At which shear strain between [010] and [100] does the band gap of SiGe (Pmma) come to 0.848 eV, within 0.010 eV? Calculations with mBJ, run in VASP, are used to settle this. Structural relaxation was carried out earlier with PBE, and the relaxed structures served as input for these calculations. Calculations are limited to a fixed set of settings, namely 0, +1.8, +3.6 and +5.4 %.

A first calculation at 0 % yields 0.967 eV. With the starting setting at the edge of what is available and its result above the target, the search can only proceed in one direction. It moves to +3.6 %, where the calculation returns 0.842 eV.

This result lies within the tolerance around the target of 0.848 eV, so the search stops here after two runs. If the results are interpolated, exactly 0.848 eV corresponds to a setting of about +3.43 %.